## Strain along [1-100] under uniaxial stress as a control on the transverse strain of AlGaIn2O6 (R3)

The aim here is to find the strain along [1-100] under uniaxial stress at which AlGaIn2O6 (R3) attains a transverse strain of 0.822 %, to within 0.080 %. The transverse strain is computed with MACE-MPA-0 in MACE. No settings other than -2.4, -1.2, +1.2 and +2.4 % were considered in the runs.

At −1.2 %, the initial run returns 0.384 %. The current value is too low, and the physics offers a clear guide here: a crystal that is stretched in one direction usually shrinks across it. Following this, the search turns to −2.4 %, where the value is 0.778 %. With the result now inside the tolerance, the search ends. It required two runs in all.